I looked for a crystal among 13 crystals that contain selenium with a band gap of 2.0 eV, within 0.1 eV, calculating the band gap for one candidate at a time with PBEsol in FLEUR MaX-R8.1. Before these calculations, I relaxed all structures with PBE. The table below gives the known mean atomic mass for every candidate.

<table>
<tr><th>candidate</th><th>structure</th><th>mean atomic mass (u)</th></tr>
<tr><td>Mn2TeSe</td><td>P3m1</td><td>79.1</td></tr>
<tr><td>CdPbSe2</td><td>P4/mmm</td><td>119.4</td></tr>
<tr><td>AlInSe3</td><td>R32</td><td>75.7</td></tr>
<tr><td>ZrCdSeC</td><td>P3m1</td><td>73.7</td></tr>
<tr><td>Cd4SeS3</td><td>P3m1</td><td>78.1</td></tr>
<tr><td>MnCdSe2</td><td>R3m</td><td>81.3</td></tr>
<tr><td>CuBiSeO</td><td>P4/nmm</td><td>91.9</td></tr>
<tr><td>Mg2Zn2SeS3</td><td>Amm2</td><td>44.3</td></tr>
<tr><td>BaCa2PbSe</td><td>P4/mmm</td><td>100.7</td></tr>
<tr><td>Zn2TeSe</td><td>P3m1</td><td>84.3</td></tr>
<tr><td>Hg2TeSe</td><td>P3m1</td><td>151.9</td></tr>
<tr><td>Zn2Be2SeS3</td><td>P3m1</td><td>40.5</td></tr>
<tr><td>ZnCdSe2</td><td>R3m</td><td>83.9</td></tr>
</table>

Among crystals that contain selenium, a higher mean atomic mass has mostly gone with a smaller band gap in earlier results, and I chose candidates accordingly.

1. The first candidate is Cd4SeS3, whose band gap comes out as 0.6 eV.
2. Since the result falls short of the target, the next candidate has a lower mean atomic mass. I took Zn2Be2SeS3 (40.5 u) and obtained 1.9 eV.

That is within the tolerance of the target, and I stopped the search at this crystal.